Goal: find the thickness of a film with (010) faces at which W2Mo (Cmmm) has a density of states near the Fermi level of 1.955 states/eV per atom, within 0.050 states/eV per atom. We use PBE calculations in GPAW 26.7.0. The data set covers 4.8, 9.5, 14.3 and 19.1 Å and no other settings.

We start at 14.3 Å. This gives 0.883 states/eV per atom. The result is below the target. A second run at 9.5 Å shows the direction. It gives 1.004 states/eV per atom. Moving further in the same direction, we run at 4.8 Å. This gives 1.937 states/eV per atom. This is close enough to 1.955 states/eV per atom. The search is complete.

The table below lists all runs described above, in the order they were made.

\begin{tabular}{lr}
\hline
thickness (Å) & DOS within 0.2 eV of the Fermi level (states/eV per atom) \\
\hline
14.3 & 0.883 \\
9.5 & 1.004 \\
4.8 & 1.937 \\
\hline
\end{tabular}